Selecting a crystal by shear modulus among crystals of space group P3m1

Target: a shear modulus of 53 GPa within 1 GPa. Candidates: 10 crystals of space group P3m1. Calculations: EAM, LAMMPS, one at a time. Values of volume per atom from earlier calculations are as follows.

| candidate | volume per atom (Å³) |
|---|---|
| Ti2Cu3Ag | 15.14 |
| CoCuPt | 12.43 |
| CoCu5Ag2 | 13.41 |
| Fe3CoNi2 | 11.49 |
| Fe2Co5Cu3 | 11.42 |
| Al6NiCuPt2 | 15.84 |
| FeCo3Pt2 | 12.50 |
| CoNi2Cu | 11.25 |
| CoNiPt | 12.21 |
| Fe3CoPt2 | 12.55 |

The choice is guided by earlier results for crystals of space group P3m1, in which those with a larger volume per atom mostly have a lower shear modulus. Starting with CoNiPt, the shear modulus comes out as 58 GPa. Since the last result is too high, the next candidate has a larger volume per atom: FeCo3Pt2, at 12.50 Å³, giving 53 GPa. This meets the target of 53 GPa, so the search ends with this crystal.